Calculations with PBE in SIESTA 5.4.2 were used to determine the share of N replaced by C at which TiNbN2 (P4/mmm) attains a density of states near the Fermi level of 0.40 states/eV per atom, within 0.01 states/eV per atom. All calculations were performed on structures relaxed beforehand with PBEsol. Within this study, runs can be made at 0, 25, 50, 75 and 100 % and at no other setting.

The first run, at 0 %, gives 0.44 states/eV per atom. 25 % was tried next, because the first run, made at the end of the range of settings, gave a value that was too high and left candidates on one side only. It gave 0.40 states/eV per atom. No further settings were tried, as this value falls within the tolerance. The search thus required two runs.